This section determines, by PBEsol calculations in Quantum ESPRESSO, the biaxial strain in the (0001) plane for which the band gap of ScGaN2 (P3m1) is 1.67 eV, within 0.09 eV. The admissible settings for a run are limited to -3, -1.5, 0, +1.5 and +3 %.

Starting at -1.5 %, the calculation gives 2.38 eV.

The value lies above the target. To establish the direction, a second run is made at 0 %, with the result 2.18 eV.

A linear estimate from the last two runs places the target near +3.8 %. The closest available setting is +3 %, which gives 1.42 eV.

The straight line through the two most recent points crosses the target at about +2.0 %. A run at +1.5 %, the nearest available setting, gives 1.87 eV.

The search ended without a matching setting. The results for +1.5 % and +3 %, adjacent among the available settings, bracket the target of 1.67 eV, yet both lie outside the tolerance. The nearest result, 1.87 eV, belongs to +1.5 %, and a straight line between the two results reaches the target at approximately +2.2 %.